Search for the pressure that gives CaMg2Sb2 (P-3m1) the wanted lattice parameter a

Calculations with PBEsol (Quantum ESPRESSO 7.5) were used to establish which pressure brings the lattice parameter a of CaMg2Sb2 (P-3m1) to 4.4897 Å, with a tolerance of 0.0090 Å. At 0, 2, 4, 6 and 8 GPa, and at no other setting, runs could be performed.

The search begins at 2 GPa, where the result is 4.5794 Å. Given that pressure usually shortens the lattice parameters, and that the value so far is too high, the next setting is 4 GPa. It gives 4.5308 Å. A linear estimate from the last two points puts the target near 5.7 GPa, so the next run is at 6 GPa, the closest available setting. It yields 4.4886 Å. That is close enough to 4.4897 Å, and the search concludes after three runs.